# Screening crystals that contain oxygen for a target band gap

Search among 10 crystals that contain oxygen for a band gap of 1.09 eV, within 0.20 eV. Method: r2SCAN in VASP 6.6.1, one candidate per run.

For each candidate, the formation energy is already available from earlier calculations. Values are listed below.

```json
[
  {"candidate": "CdCuSnO3", "structure": "Pmm2", "formation energy (eV/atom)": -0.9593},
  {"candidate": "LuYSi2O7", "structure": "C2", "formation energy (eV/atom)": -3.5387},
  {"candidate": "Ti2NbWO8", "structure": "Cm", "formation energy (eV/atom)": -2.8367},
  {"candidate": "LiTaO3", "structure": "C2/m", "formation energy (eV/atom)": -2.9103},
  {"candidate": "SrLaTiFeO6", "structure": "F-43m", "formation energy (eV/atom)": -3.1157},
  {"candidate": "LaAlO3", "structure": "P6_3/mmc", "formation energy (eV/atom)": -3.3899},
  {"candidate": "TaVBi2O8", "structure": "P2/c", "formation energy (eV/atom)": -2.2085},
  {"candidate": "CaPb2TeO6", "structure": "Fm-3m", "formation energy (eV/atom)": -1.7566},
  {"candidate": "AlIn3O6", "structure": "R32", "formation energy (eV/atom)": -2.1865},
  {"candidate": "In2CoAg3O6", "structure": "C2/m", "formation energy (eV/atom)": -1.1524}
]
```

The choice relies on earlier results for crystals that contain oxygen: where the formation energy is higher, the band gap is mostly smaller.

First candidate: AlIn3O6. Its band gap is 2.43 eV. A candidate with a higher formation energy should bring the value down. The next one is CaPb2TeO6, whose formation energy is -1.7566 eV/atom, and it gives 3.06 eV. For CaPb2TeO6 the result moved the wrong way. This shows that formation energy alone does not determine the outcome. The search continues. A candidate with a higher formation energy should bring the value down. The next one is CdCuSnO3, whose formation energy is -0.9593 eV/atom, and it gives 0.00 eV. A straight line through the last two results puts the target at a formation energy of about -1.2433 eV/atom. Nearest among those left: In2CoAg3O6 (-1.1524 eV/atom), giving 1.05 eV. This crystal matches the target of 1.09 eV. The search ends after four runs.